**Which biaxial strain in the (0001) plane gives the wanted volume per atom for Na3BrCl2 (P-6m2)**

This search looks for the biaxial strain in the (0001) plane that gives Na3BrCl2 (P-6m2) a volume per atom of 24.86 Å³. The tolerance is 0.10 Å³. Each run uses PW91 in SIESTA. The search is limited to -3, -1.5, 0, +1.5 and +3 %. Runs cannot be made at any other setting.

First run: at 0 %, the value is 24.52 Å³.

So far the result is too low. Since stretching a crystal usually gives it more volume, the search moves to +3 %. That run gives 25.69 Å³.

The last two runs suggest, on a straight line, a setting of about +0.9 %. The nearest available one is +1.5 %. At +1.5 %, the value is 25.10 Å³.

No setting meets the target. Its value, 24.86 Å³, falls between the results for 0 % and +1.5 %. These two settings are neighbours. Both miss by more than the tolerance. +1.5 % comes closest, with 25.10 Å³. Linear interpolation puts the target at about +0.9 %.